The question is this. At which biaxial strain in the (001) plane does the volume per atom of GeSn (I-4m2) reach 29.4 Å³, within 0.1 Å³? Calculations with r2SCAN in VASP 6.6.1 will answer it. The choice of setting is limited. A run can be made at 0, +0.8, +1.6 and +2.4 % only.

We begin at 0 %. The result is 28.9 Å³. The current value is too low. We recall that stretching a crystal usually gives it more volume. This points to +0.8 % as the next setting, and the calculation gives 29.1 Å³. The direction was correct, yet the target was not reached. We continue to +2.4 %. The result is 29.6 Å³. The last two runs define a straight line. It meets the target at roughly +1.76 %. The closest setting available is +1.6 %, with a result of 29.4 Å³. That value falls within the tolerance, and the search stops here.